Using PET-MAD-S 1.6 in UPET 0.3.1, we determined the biaxial strain in the (001) plane required for the density of Si3GeC2 (Cm) to equal 3.846 g/cm³ within 0.009 g/cm³. Runs are available at -2.4, -1.6, -0.8 and 0 % and at no other settings.

The search started at 0 %, where the value obtained was 3.829 g/cm³.
It is known that stretching a crystal usually lowers its density. With the current value too low, the search moved to -0.8 %, where the result was 3.874 g/cm³.
No setting met the tolerance. The target of 3.846 g/cm³ lies between the results for -0.8 % and 0 %, which are neighbouring settings, but neither result is close enough. The nearer of the two is 0 %, with 3.829 g/cm³, and linear interpolation between them places the target at about -0.30 %.